Which of the 11 crystals that contain gallium reaches a formation energy of −1.659 eV/atom, within 0.060 eV/atom? We answer this by calculating candidates one at a time with MACE-MPA-0 in MACE. The table below lists the volume per atom of each candidate, taken from earlier calculations.

| candidate | structure | volume per atom (Å³) |
|---|---|---|
| Al3Ga2InP6 | Pm | 21.74 |
| Ga2In3Sb5 | R3m | 33.59 |
| Ga6In2SbAsP6 | P1 | 23.64 |
| Y2Ga3N5 | R-3m | 11.69 |
| Al5Ga3Au4 | P-43m | 18.91 |
| Ga5Sb4As | Imm2 | 28.56 |
| Ga3Fe3N4Cl4 | Imm2 | 15.16 |
| AlGaCu2O4 | P-31m | 10.87 |
| YAlGaN3 | Imm2 | 11.24 |
| GaAl3N4 | P3m1 | 10.94 |
| Nb6GaPb | Pm-3 | 18.45 |

For crystals that contain gallium, previous results suggest that the volume per atom and the formation energy tend to rise together: a larger volume per atom mostly means a higher formation energy. The search makes use of this.

We started with Y2Ga3N5, which gives −0.604 eV/atom.

That is too high, so the next candidate should have a smaller volume per atom. We chose AlGaCu2O4, whose volume per atom is 10.87 Å³, and it gives −1.827 eV/atom.

Too low. We therefore moved to a larger volume per atom and took YAlGaN3, with 11.24 Å³. It yields −0.836 eV/atom.

Since the value is too high, we picked GaAl3N4, which has a smaller volume per atom of 10.94 Å³. The result is −1.227 eV/atom.

The search has ended without a match. Taken together, the results so far and the rule that guided the search place the wanted crystal at volume per atom between 10.87 Å³ and 10.94 Å³, but none of the untried candidates falls in that range. The nearest result came from AlGaCu2O4, at −1.827 eV/atom.